### Screening crystals of space group R-3m for a prescribed band gap

The question to be answered is which of 14 crystals of space group R-3m has a band gap of 4.124 eV, within 0.200 eV. The band gap is calculated for one candidate at a time with HSE06 in VASP 6.6.1. Before the values were computed, the structures were relaxed with PBEsol. The mean atomic mass of each candidate is already known and is listed below.

| candidate | mean atomic mass (u) |
|---|---|
| Sb | 122 |
| As | 75 |
| BaHgF4 | 69 |
| Bi | 209 |
| NaAlO2 | 20 |
| AuPt | 196 |
| NaCu3O2 | 41 |
| NaCrS2 | 35 |
| SiGe5N8 | 36 |
| NaScO2 | 25 |
| NiO | 37 |
| Sc2AlInN4 | 36 |
| Mg3ZnSn2O8 | 36 |
| Ni3Pb2Se2 | 107 |

Among crystals of space group R-3m, a higher mean atomic mass has mostly been found to go with a smaller band gap. The choice of candidates is guided accordingly.

The first candidate is NaScO2, and its band gap is found to be 5.848 eV. The value lies above the target. A candidate with a higher mean atomic mass is therefore needed, and BaHgF4, with 69 u, is calculated, giving 4.193 eV. The crystal sought has thus been found, after two runs.